### Finding the right formation energy among crystals that contain gold

Among 10 crystals that contain gold, one was sought with a formation energy of -0.81 eV/atom, within 0.05 eV/atom. The r2SCAN calculations, run in VASP, took one candidate at a time. The mean atomic mass was already known for every candidate, as the table below lists.

| candidate | structure | mean atomic mass (u) |
|---|---|---|
| Rb2Au2ICl5 | P1 | 86.9 |
| ZnAu | CsCl type | 131.2 |
| Ag2AuSb | P3m1 | 133.6 |
| LaZnAuAs2 | P3m1 | 110.2 |
| InAgAu | R3m | 139.9 |
| AlAuSe2 | I-42d | 95.5 |
| InAu2SnSb | P3m1 | 149.8 |
| AgAu2Pt3 | C2 | 181.2 |
| Cs2AuSbCl6 | Fm-3m | 79.7 |
| ScAuGe | P6_3mc | 104.9 |

Previous calculations on crystals that contain gold had shown a tendency for the formation energy to be higher when the mean atomic mass was higher. That tendency guided which candidate came next.

First came Rb2Au2ICl5, and its formation energy turned out to be -1.17 eV/atom.

That was too low, so the next candidate had a higher mean atomic mass: LaZnAuAs2, with 110.2 u. It gave -0.83 eV/atom.

With that result, the search had found its crystal after two runs.